The aim was to identify the biaxial strain in the (001) plane at which Pd2SeS3 (Pc) has a density of 5.567 g/cm³, within 0.010 g/cm³. To this end, rev-vdW-DF2 calculations were carried out with VASP. Runs can be performed only at the settings -0.8, 0, +0.8 and +1.6 %, and no intermediate values are accessible.

The first calculation, performed at +0.8 %, yielded 5.421 g/cm³. The value obtained so far was too low. Since stretching a crystal usually lowers its density, the search moved to 0 %, which gave 5.498 g/cm³. The target is reached at about −0.72 % according to a straight line through the last two results. At −0.8 %, the closest available setting, 5.570 g/cm³ was found. With this value, the target is reproduced within the tolerance, and the search was terminated.